**The strain along [0001] under uniaxial stress required for a chosen minimum direct gap in ScInN2 (R-3m)**

Our task is to locate the strain along [0001] under uniaxial stress that brings the minimum direct gap of ScInN2 (R-3m) to 2.34 eV, within 0.01 eV, by means of PBE calculations in FLEUR MaX-R8.1. Runs may be carried out at -0.75, 0, +0.75 and +1.5 %, and at no other settings.

We begin at 0 %, which yields 2.32 eV. The result lies below the target. To learn in which direction to move, we make a second run at +0.75 % and obtain 2.25 eV. The result moved away from the target. A run on the opposite side, at -0.75 %, yields 2.34 eV. This lies within the tolerance of the target, and the search ends here after three runs.